This search covers 10 crystals that contain barium. The target elastic constant C44 is 36.58 GPa, with a tolerance of 3.00 GPa. One candidate at a time is calculated with PBE, using SIESTA 5.4.2. For each candidate, earlier calculations provide the formation energy. The table collects these values.

\begin{tabular}{lr}
\hline
candidate & formation energy (eV/atom) \\
\hline
BaHgO2 (R-3m) & -1.71 \\
Ba2ZrPbO6 (Fm-3m) & -2.64 \\
Ba2Ag2SeC (P-6m2) & -0.14 \\
BaS (rock salt) & -2.31 \\
BaLi5 (P6/mmm) & -0.01 \\
BaInAs (P3m1) & -0.80 \\
Ba4Sr (I4/m) & -0.01 \\
BaCd3S4 (Pm-3m) & -0.84 \\
BaSnS2 (R-3m) & -1.33 \\
BaSrHf2O6 (Fm-3m) & -3.46 \\
\hline
\end{tabular}

Earlier results for crystals that contain barium help here. In them, formation energy and elastic constant C44 mostly move in opposite directions. The choice of candidate follows from this.

The first candidate is BaLi5. Its elastic constant C44 comes out at 5.04 GPa. Since the result is too low, the next candidate has a lower formation energy. It is BaSnS2, whose formation energy is -1.33 eV/atom. The calculation gives 36.15 GPa. The result lies within the tolerance. So this is the crystal sought.